To see at which pressure Si2GeSnO8 (Imm2) attains a lattice parameter b of 6.2642 Å, within 0.0070 Å, we run a sequence of calculations with PBEsol in GPAW 26.7.0. It is worth stating the constraint explicitly: the only settings available for runs are 0, 5, 10 and 15 GPa.

The first run, at 0 GPa, gives 6.3207 Å.

The value so far is too high. Since pressure usually shortens the lattice parameters, the next setting should lie on the side this indicates, and so we take 5 GPa, which gives 6.2644 Å.

With this the target of 6.2642 Å is reached within the tolerance, and the search ends after two runs.